## Finding the pressure that gives Bi2Se3 (Pnma) a chosen lattice parameter c

Our question is at what pressure the lattice parameter c of Bi2Se3 (Pnma) reaches 11.27 Å, allowing a tolerance of 0.02 Å. To answer it, we run calculations with PET-OMAD-S in UPET. Only 0, 1.5, 3 and 6 GPa are available as settings for the runs, and any answer must be chosen from among them.

The first run is made at 0 GPa and gives a value of 11.40 Å. Since the result so far is too high and since pressure usually shortens the lattice parameters, the sensible next step is 3 GPa. Running it gives 11.16 Å. A straight line through the last two runs reaches the target at about 1.6 GPa. The nearest setting available is 1.5 GPa, and it gives 11.27 Å. That result is close enough to the target, 11.27 Å, and the search ends after three runs.